Using GPAW 26.7.0 with HSE06@PBE, the minimum direct gap was computed candidate by candidate to find which of 11 crystals that contain caesium comes to 4.593 eV within 0.200 eV. For every crystal, the structure entering these calculations had first been relaxed with PBE.

Each candidate's mean atomic mass, known before the search, is shown below.

| candidate | mean atomic mass (u) |
|---|---|
| CsGaF4 (I-4m2) | 46.4 |
| Cs2Sn2Br3Cl3 (P4mm) | 84.9 |
| Cs2IBr (P4/mmm) | 118.2 |
| Cs2RbYF6 (Fm-3m) | 55.4 |
| Cs2GaTlBr3F3 (R3m) | 83.7 |
| CsRbF2 (R-3m) | 64.1 |
| CsRbI2 (R-3m) | 118.0 |
| Cs2NaYF6 (Fm-3m) | 49.2 |
| Cs2PdCl6 (Fm-3m) | 65.0 |
| CsAu3Se2 (P-3m1) | 147.0 |
| Cs2CaZnBr6 (Fm-3m) | 85.1 |

Earlier results for crystals that contain caesium show that those with a higher mean atomic mass mostly have a smaller minimum direct gap. This trend guided the choice of candidates.

First in line is Cs2NaYF6, yielding 9.036 eV.

As the value is above the target, CsRbI2 is chosen next for its higher mean atomic mass of 118.0 u, and it gives 4.704 eV.

This crystal is therefore the one sought, and the search ends here.